# Screening crystals of three elements for a target volume per atom

I am looking for a crystal among 14 crystals of three elements whose volume per atom is 11.264 Å³, give or take 0.800 Å³. Each candidate is calculated separately with PBEsol+D3 in SIESTA 5.4.2. I start from the mean atomic mass, which is available for all candidates:

| candidate | mean atomic mass (u) |
|---|---|
| Cd2SeS (P4/mmm) | 84.0 |
| Ca3GeO (Pm-3m) | 41.8 |
| Ca2AsI (R-3m) | 70.5 |
| GaIn3Se4 (P3m1) | 91.3 |
| GaInSb2 (P-4m2) | 107.0 |
| CsNa2As (Heusler) | 63.5 |
| GaAlP2 (Cm) | 39.7 |
| Ga3As2N (I-4m2) | 62.2 |
| Na2CO3 (P6_3/mmc) | 17.7 |
| CdPbI4 (P3m1) | 137.9 |
| Zn2CdO3 (Cmc2_1) | 48.5 |
| CdSnO3 (R3c) | 55.8 |
| Ga4Sb3As (I-42m) | 89.9 |
| GaCuO2 (R-3m) | 41.3 |

Among crystals of three elements, a higher mean atomic mass has mostly gone with a larger volume per atom in earlier results, so I chose the next candidate on that basis.

The first calculation, for Ca3GeO, gives a volume per atom of 20.066 Å³. The value lies above the target, which points to a lower mean atomic mass. The next candidate is GaAlP2, with 39.7 u, and it yields 20.322 Å³. With GaAlP2 the result moved away from the target. So mean atomic mass alone does not settle it, and I continue. Since the result is above the target, I picked a crystal with a lower mean atomic mass: Na2CO3, at 17.7 u. It gives 11.938 Å³. That is within tolerance of the target, so this is the crystal the search was for.